**Matching a target Young's modulus within crystals that contain copper**

Task: among 9 crystals that contain copper, find one with a Young's modulus of 166.2 GPa, within 3.0 GPa. I compute one candidate at a time, using EAM in LAMMPS 22 Jul 2025. Each candidate's volume per atom, taken from earlier calculations, is shown below.

\begin{tabular}{lr}
\hline
candidate & volume per atom (Å³) \\
\hline
Co2Cu2Ag (C2/m) & 12.9 \\
Ti3Cu4W (I4mm) & 14.7 \\
Cu9Au2Pt (P-3m1) & 12.6 \\
AlCu2Ag2 (R3m) & 15.1 \\
Co3Ni4Cu (P4mm) & 11.1 \\
CoCu9Pt2 (P4/mmm) & 11.7 \\
TaCoCu (Cmcm) & 13.2 \\
CoNiCu2 (P3m1) & 11.5 \\
Cu2AgPt (R3m) & 13.9 \\
\hline
\end{tabular}

I rely on a trend seen in earlier results for crystals that contain copper: a larger volume per atom usually means a lower Young's modulus.

I start with Cu9Au2Pt. Its Young's modulus comes out at 86.7 GPa.

Too low a result was obtained, and the next candidate, Co3Ni4Cu, was picked for its smaller volume per atom of 11.1 Å³. Its result is 193.7 GPa.

A linear estimate gives a volume per atom of about 11.5 Å³. Among the remaining candidates, CoNiCu2 is closest with 11.5 Å³. It gives 158.8 GPa.

The search did not find the crystal. I expect its volume per atom to be between 11.1 Å³ and 11.5 Å³, given the results so far and the rule that guided the search. No untried candidate lies in that window. The nearest was CoNiCu2, at 158.8 GPa.